Which pressure gives Al2Au (antifluorite) a lattice parameter a of 6.0169 Å within 0.0050 Å? Runs with PET-OMat-S in UPET answer this. Of all settings, only 0, 1.5, 3 and 6 GPa can be used for runs.

The first run, at 3 GPa, gives 5.9961 Å.

The result is too low, and pressure usually shortens the lattice parameters. The search therefore continues with 0 GPa, giving 6.0493 Å.

A straight line through the last two results points to about 1.8 GPa. The nearest setting, 1.5 GPa, gives 6.0165 Å.

That matches 6.0169 Å within tolerance, and the search stops here, after three runs.